Screening crystals that contain arsenic by their minimum optical phonon frequency

Which of 10 crystals that contain arsenic has a minimum optical phonon frequency of 54.8 cm⁻¹, within 3.0 cm⁻¹? To find out, the minimum optical phonon frequency is calculated for one candidate at a time with PET-OMat-S in UPET 0.3.1. From earlier calculations, we know the bulk modulus of each candidate. The values are collected in the table below.

```
candidate,structure,bulk modulus (GPa)
TaNb3AsP3,Cm,184
SrAsH,R3m,33
Y4CdAs4S,R3m,45
Li4Mn4As3P,P4mm,65
AlFeAsN,P3m1,77
K4CdAsP,R3m,15
AlIn5As3P3,P3m1,56
AlInAsP,Pmm2,63
Rb6AsP,P-6m2,11
GaB3SbAs3,R3m,95
```

Among crystals that contain arsenic, a higher bulk modulus has mostly gone together with a higher minimum optical phonon frequency in earlier results, and the search uses this to decide which candidate to try.

Taking Y4CdAs4S first, we obtain 15.5 cm⁻¹. Because the last value is too low, the next candidate should have a higher bulk modulus. GaB3SbAs3, at 95 GPa, is chosen and yields 111.8 cm⁻¹. A straight line through the last two results puts the target at a bulk modulus of about 65 GPa. Of the candidates left, Li4Mn4As3P comes nearest, at 65 GPa, and it gives 44.7 cm⁻¹. Being below the target, the result points toward a higher bulk modulus, so we calculate AlFeAsN (77 GPa) and find 97.3 cm⁻¹. The results gathered so far, read alongside the rule that steered the search, point to a bulk modulus somewhere between 65 GPa and 77 GPa for the crystal we are looking for. None of the remaining candidates lies in that range, so the search stops here. Of all the crystals computed, Li4Mn4As3P came nearest, at 44.7 cm⁻¹.